### Selecting from sheets that contain zirconium by ionisation energy

Target ionisation energy 5.75 eV, tolerance 0.05 eV, among 12 sheets that contain zirconium. Calculations one candidate at a time, PBE+D3(BJ) in VASP 6.6.1.

Mean nearest-neighbour distance of each candidate, from earlier calculations:

| candidate | form | mean nearest-neighbour distance (Å) |
|---|---|---|
| ZrHf2S6 | 2 layers | 2.5396 |
| ZrHf2Se2S4 | single layer | 2.5685 |
| ZrHfN2Cl2 | 2 layers | 2.3258 |
| ZrHf4Se10 | single layer | 2.6723 |
| ZrTiN2Cl2 | single layer | 2.2115 |
| ZrMo2O8 | 2 layers | 1.7908 |
| ZrHfS4 | 4 layers | 2.5400 |
| ZrHf3Se4S4 | 2 layers | 2.5835 |
| Zr2TiSe3S3 | single layer | 2.5127 |
| ZrHf3N4Cl4 | single layer | 2.3189 |
| ZrSeS | turned 180°, Se over Zr | 2.6015 |
| ZrHf2Se6 | single layer | 2.6709 |

The choice of candidate relies on earlier results for sheets that contain zirconium, in which a larger mean nearest-neighbour distance mostly came with a lower ionisation energy. The first candidate, ZrMo2O8, gives 8.82 eV. A larger mean nearest-neighbour distance should lower the result. Candidate ZrSeS (2.6015 Å) gives 5.76 eV. This crystal meets the target within tolerance, found after two runs. End of search.